Calculations with PBEsol in Quantum ESPRESSO 7.5 determine the pressure at which the mean nearest-neighbour distance of SiGeO4 (P2_1) comes to 1.634 Å, within 0.001 Å. The available settings are limited to 0, 2, 4 and 8 GPa.

The search starts at 0 GPa, which gives 1.640 Å. So far the value was too high. The next setting, 4 GPa, lies on the side indicated by the fact that pressure usually brings the atoms closer together. Its result was 1.634 Å. This meets the target of 1.634 Å within the tolerance, and the search stops after two runs.